### Finding the biaxial strain in its plane that gives MoBr2O2 (single layer) the electron affinity I want

Which biaxial strain in its plane brings the electron affinity of MoBr2O2 (single layer) to 5.84 eV, within 0.01 eV, can be answered with rSCAN calculations in GPAW, and that is what was done here. These calculations start from structures that had already been relaxed with PBE. Only -0.5, 0, +0.5 and +1 % are available as settings for the runs.

The first run, at +0.5 %, gives 5.72 eV. That is lower than wanted. To find out in which direction to move, a second run was done at -0.5 %, with the result 5.84 eV. This is close enough to the target of 5.84 eV, and the search ends after two runs.